Screening of crystals that contain phosphorus for a specified density of states near the Fermi level

Which of the 15 crystals that contain phosphorus has a density of states near the Fermi level of 0.19 states/eV per atom, within 0.03 states/eV per atom? To answer this, candidates were calculated one after another with LDA in SIESTA. All calculations were carried out on structures relaxed beforehand with rev-vdW-DF2. The mean atomic mass of every candidate is known in advance and is given in the following table.

| candidate | mean atomic mass (u) |
|---|---|
| InB3P2N2 (P3m1) | 29.7 |
| AlPN2 (Pmma) | 21.5 |
| HgSiPN (P-6m2) | 68.4 |
| Fe2PBr (P4mm) | 55.6 |
| SiPI (P3m1) | 62.0 |
| GaBPN (P3m1) | 31.4 |
| FePTe3 (R-3) | 93.9 |
| Fe2PBr (P3m1) | 55.6 |
| MoPI (P-6m2) | 84.6 |
| HgSnPN (P-6m2) | 91.1 |
| Cr2PI (P3m1) | 65.5 |
| InBPN (P3m1) | 42.7 |
| AlInPBr (P4mm) | 63.2 |
| AlBPN (P3m1) | 20.7 |
| AlBP2 (C2/m) | 24.9 |

Among crystals that contain phosphorus, earlier results show that a higher mean atomic mass generally goes with a higher density of states near the Fermi level. This trend guided the choice of candidates. MoPI was calculated first, with a density of states near the Fermi level of 0.90 states/eV per atom. With the result above the target, the search moved to GaBPN, whose mean atomic mass is lower at 31.4 u, and obtained 0.23 states/eV per atom. Linear estimation from the two most recent results points to a mean atomic mass of about 28.2 u. Among the remaining crystals, InB3P2N2, with 29.7 u, is closest and gave 0.19 states/eV per atom. As the value lies within the tolerance, this is the crystal sought, found after three runs.